For BaSe (rock salt), the question is which thickness of a film with (001) faces gives a band gap of 3.527 eV within 0.010 eV. It is answered with PBE0@PBE calculations, run in GPAW 26.7.0. Before these calculations, the structures were relaxed with r2SCAN. For this question the available settings are 6.7, 10, 13.3 and 16.7 Å. No other values can be computed.

At 6.7 Å, the first run yields 3.749 eV.

The search began at the edge of the available settings, where the result came out too high. This leaves one direction open, and the run with 10 Å gives 3.570 eV.

The value moved toward the target without reaching it. Going further, to 13.3 Å, gives 3.523 eV.

This is within the tolerance of the target, so the search ends after three runs.